We determine, with GFN1-xTB calculations in tblite, the biaxial strain in the (0001) plane that brings the strain normal to the plane of Si7Sn9 (P3m1) to -0.992 % within 0.100 %. The available settings are limited to -1.5, -0.75, +0.75 and +1.5 %.

The search begins at -1.5 %, with a result of 1.118 %.

Given that a crystal that is stretched in a plane usually gets thinner across it and that the present value is too high, the next run uses +0.75 %. Its result is -0.499 %.

Drawing a straight line through the last two results gives about +1.44 % for the target. We use +1.5 %, the nearest available setting, and obtain -1.005 %.

This meets the target of -0.992 % within the tolerance, and no further runs are needed.